Here we look for a pressure that brings the band gap of SiAsCl (Ima2) to 0.86 eV. The tolerance is 0.01 eV. The runs use PBE+D2 in Quantum ESPRESSO. We did not relax the structures with the same method. That step was done with PBE+D3(BJ). Keep the available settings in mind. They are 0, 0.5, 1 and 1.5 GPa, and nothing in between.

First run: at 0 GPa, we get 1.03 eV. Since the first setting was at the end of the list and gave a value that is too high, the remaining settings all lie on one side. We take 0.5 GPa. The result is 0.94 eV. Using a straight line through the last two runs, we expect the target near 0.94 GPa. The closest setting is 1 GPa, and it gives 0.85 eV. This is close enough to the target of 0.86 eV, and we stop after three runs.